Runs with PBEsol in VASP 6.6.1 are used to find the share of Pt replaced by Au that brings the Debye temperature of Pt (fcc) to 167.1 K, within 8.0 K. The choice is limited to 0, 25, 50, 75 and 100 %, since runs are possible only there.

The first run, at 0 %, gives 238.9 K. At the first setting, which lies at one end of those available, the value is too high. It follows that the next candidate is 25 %. This run gives 235.1 K. Right direction, not far enough: the next run, at 75 %, gives 151.4 K. Since the results at 25 % and 75 % bracket the target, 50 % is tried next and gives 190.9 K. The search ends without a match. Settings 50 % and 75 % are neighbours whose results enclose 167.1 K, yet both miss the tolerance. The best available is 75 % (151.4 K), and interpolating between the two gives about 65 %.

For reference, the runs are listed below in the order they were made.

| share replaced (%) | elastic Debye temperature (K) |
|---|---|
| 0 | 238.9 |
| 25 | 235.1 |
| 75 | 151.4 |
| 50 | 190.9 |